Calculations with PBE in the unnamed code were run to find the biaxial strain in the (001) plane that brought the minimum direct gap of CdS (zinc blende) to 0.98 eV within 0.01 eV. Only the settings 0, +1, +2 and +3 % were available for runs.

The starting point was 0 %. The result was 1.04 eV.

Since the first run was already at the limit of the range and gave too high a value, the remaining settings all lay in one direction. +1 % was selected next. Result: 0.98 eV.

The result met the target of 0.98 eV within the tolerance, so no further runs were made.